# How I found the biaxial strain in the (0001) plane for a chosen minimum direct gap in Al2GaInO6 (R3)

I searched for the biaxial strain in the (0001) plane at which the minimum direct gap of Al2GaInO6 (R3) comes to 3.032 eV, with a tolerance of 0.020 eV, running PBE in Quantum ESPRESSO. I can only run the calculations at -1.6, -0.8, 0, +0.8 and +1.6 %, so the answer has to come from one of those settings.

At 0 % the first calculation gives 3.146 eV. That is too high, and one run doesn't tell me which way to go, so I made a second run at -0.8 %. It gives 3.263 eV.

Linearly, the last two runs point to about +0.78 %. I used +0.8 %, the nearest available setting, which comes out at 3.023 eV. That meets the target within the tolerance, after three runs.